Aim: find the pressure at which TaC (rock salt) has a Fermi velocity of 9.81 ×10⁵ m/s, within 0.01 ×10⁵ m/s. The runs use PBE in CP2K. The set-up allows 0, 2.5, 5, 7.5 and 10 GPa only, so any answer has to come from one of these.

A first calculation at 10 GPa comes out at 9.86 ×10⁵ m/s. As the opening run used the end-most setting and the result was too high, the search can only go one way from here. 5 GPa gave 9.76 ×10⁵ m/s. By a linear estimate the target sits at about 7.5 GPa, so the next run is at the nearest available setting, 7.5 GPa. Result: 9.81 ×10⁵ m/s. This meets the target of 9.81 ×10⁵ m/s to within the tolerance, and the search ends.